This section looks for the biaxial strain in the (001) plane at which the density of HfSiS (P4/nmm) comes to 7.905 g/cm³ (to within 0.020 g/cm³). The calculations use PBEsol in GPAW. Runs are possible at -1, 0, +1 and +2 % and at no other settings.

Starting at 0 %, we obtain 8.137 g/cm³. The current value is too high. It is known that stretching a crystal usually lowers its density, so the appropriate next step is +2 %, for which the value is 7.906 g/cm³. Since this is close enough to 7.905 g/cm³, the search ends at this point.